The task is to find the biaxial strain in the (001) plane at which MgPbBi2 (P4/mmm) has a density of 9.45 g/cm³, to within 0.02 g/cm³. I use PET-OMAD-S in UPET 0.3.1 for the runs. The available settings are -2.4, -1.2, 0, +1.2 and +2.4 %. I cannot run the calculation at any other value.

Starting at -2.4 %, I get 9.69 g/cm³.

So far the result has been too high. Stretching a crystal usually lowers its density, which is why I chose 0 % for the next run. The result was 9.55 g/cm³.

A straight line through the last two runs reaches the target at about +1.7 %. The nearest available setting is +1.2 %, which gives 9.46 g/cm³.

The search is complete after three runs, as the result falls within the tolerance.

All runs described so far are summarized below, listed in the order they were made.

```
strain (%)  density (g/cm³)
-2.4                   9.69
0                      9.55
1.2                    9.46
```